For CdAuSn2 (P-6m2), which strain along [11-20] under uniaxial stress gives a uniaxial stress of 0.19 GPa? A result within 0.04 GPa counts. We find out with SevenNet-l3i5 in SevenNet. The calculations can be done at -2.4, -1.2, +1.2 and +2.4 %. No other settings are available.

The first try is at -1.2 %, and it gives -0.19 GPa. The last value was too low. Since more stretching needs more tensile stress, the right move is toward +1.2 %. The result there is 0.18 GPa. That is within the tolerance, so the search stops here.